### The strain along [111] under uniaxial stress at which InSb (zinc blende) reaches a target uniaxial stress

At which strain along [111] under uniaxial stress does the uniaxial stress of InSb (zinc blende) reach 0.34 GPa, within 0.06 GPa? PBE+D3 calculations in CP2K answer this. Runs are possible at -1, -0.5, +0.5 and +1 %, and at no other setting.

We start at +1 % and obtain 0.65 GPa. We know that more stretching needs more tensile stress. With the current value too high, this points to -0.5 %, which yields -0.29 GPa.

A linear estimate puts the target at about +0.51 %. The closest available setting is +0.5 %, which yields 0.31 GPa. The result meets the target 0.34 GPa within the tolerance, and we stop here after three runs.